Search for a target change in volume per atom among lead-doped crystals

The question is which of 11 lead-doped crystals has a change in volume per atom within 0.20 % of 6.61 %. PBE calculations in the unnamed code are done for one candidate at a time.

The table below lists the distance to the site's neighbours of each candidate, taken from earlier calculations.

| candidate | crystal structure | defect | mean distance to neighbours (Å) |
|---|---|---|---|
| Li2MgBi | P4/mmm | Pb-doped, cell of 32 atoms | 3.110 |
| SrHfO3 | I4/mcm | Pb-doped, cell of 40 atoms | 2.812 |
| AlIn5As2P4 | Cm | Pb-doped, cell of 36 atoms | 2.746 |
| Al4In4Sb3AsP4 | R3m | Pb-doped, cell of 32 atoms | 2.788 |
| TlI | I4/mmm | Pb-doped, +1% biaxial strain in the (001) plane, cell of 32 atoms | 3.357 |
| MnAl2O4 | spinel | Pb-doped, cell of 28 atoms | 2.305 |
| Y3In2N5 | R-3m | Pb-doped, cell of 30 atoms | 2.518 |
| ScAl3C3 | P6_3/mmc | Pb-doped, cell of 56 atoms | 2.249 |
| GaInP2 | Pmn2_1 | Pb-doped, −2.25% biaxial strain in the (001) plane, cell of 32 atoms | 2.682 |
| GaSb | zinc blende | Pb-doped, cell of 54 atoms | 2.927 |
| ScAlMgO4 | R3m | Pb-doped, cell of 28 atoms | 2.201 |

Among lead-doped crystals, a larger distance to the site's neighbours has mostly gone together with a smaller change in volume per atom in earlier results, and the choice was made accordingly.

1. The first calculation is for Pb-doped ScAl3C3 and gives 1.64 %.
2. The value is under the target. Next is Pb-doped ScAlMgO4, whose distance to the site's neighbours is smaller, at 2.201 Å. The result is 6.50 %.

The result matches the target of 6.61 %, so this is the crystal sought. The search took two runs.